Calculations with PBEsol in VASP 6.6.1 are used to find out at which pressure the lattice parameter c of Na4MnSN2 (P4/mmm) equals 8.87 Å, within 0.03 Å. Only the following settings are available for runs: 0, 1.5, 3, 4.5 and 6 GPa.

The first run, at 4.5 GPa, gives 8.47 Å. The value so far is too low. Since pressure usually shortens the lattice parameters, the next setting should be 1.5 GPa. The run at 1.5 GPa gives 8.70 Å.

Drawing a straight line through the last two results, we expect the target near −0.7 GPa. We run at 0 GPa, the closest setting available, and obtain 8.87 Å. That is within the tolerance, and the search is complete.